### Locating a prescribed volume per atom among crystals that contain phosphorus

This section reports on a search among 13 crystals that contain phosphorus for one with a volume per atom of 18.9 Å³, with a tolerance of 0.6 Å³. Each candidate is calculated in turn with PBEsol in VASP 6.6.1.

The table below gives the known mean atomic mass for every candidate.

```
candidate    structure  mean atomic mass (u)
CoNiP2            Pmma                    45
TaSbP2O10         P4mm                    37
In5AsP4            I-4                    77
GaIn6As5P2         R3m                    85
WPO5            P4/nmm                    42
Li4Mn4As3P        P4mm                    42
AlIn2P3          P-3m1                    58
Al3In4As4P3        R3m                    67
CdSiP2           P-4m2                    51
B5As2P3           Imm2                    30
Al3Ga3As5P          Cm                    58
Ca3GeP           Pm-3m                    45
Al2InBP4          Pmm2                    38
```

Earlier results for crystals that contain phosphorus show that those with a higher mean atomic mass mostly have a larger volume per atom, and this guides the choice of candidates. The search started from TaSbP2O10, for which the calculated volume per atom is 15.2 Å³. As the value is too low, the search moved to a higher mean atomic mass, taking CoNiP2 (45 u). The outcome was 11.8 Å³. For CoNiP2, the rule of thumb did not hold: the result moved away from the target. Evidently more than the mean atomic mass is involved, and the search proceeds. Because the result is too low, a candidate with a higher mean atomic mass followed, namely AlIn2P3 with 58 u. The calculated value is 18.8 Å³. This crystal meets the requirement, and the search is accordingly closed.